## Value of the biaxial strain in the (010) plane for a chosen mean nearest-neighbour distance in TiTaN2 (Imm2)

The task is to find the biaxial strain in the (010) plane at which TiTaN2 (Imm2) has a mean nearest-neighbour distance of 2.2114 Å, within 0.0010 Å, using PET-OMat-S in UPET. Calculations are available only at the following settings: 0, +1, +2 and +3 %.

Starting at 0 %, the value comes out as 2.1917 Å. The result is too low, and because stretching a crystal usually moves its atoms apart, the next setting is +1 %. It yields 2.2010 Å. Drawing a straight line through the last two results puts the target near +2.1 %. At +2 %, the nearest setting, the value is 2.2109 Å. The target of 2.2114 Å is thus met within the tolerance, and the search stops here.